**Finding the biaxial strain in the (0001) plane at which WMoN2 (P-3m1) reaches the wanted mean nearest-neighbour distance**

To see where the mean nearest-neighbour distance of WMoN2 (P-3m1) comes to 2.200 Å within 0.001 Å, I varied the biaxial strain in the (0001) plane and calculated each case with PET-OMat-S in UPET. Of all the settings, only 0, +1, +2 and +3 % are open to me for runs.

My first run, at 0 %, gave 2.188 Å. The last result was too low, and since stretching a crystal usually moves its atoms apart, +1 % was the sensible next setting. That run gave 2.194 Å. From a linear estimate based on the last two results, the target should lie near +2.0 %. I ran the closest available setting, +2 %, and got 2.200 Å. Close enough to the target, so I stopped here.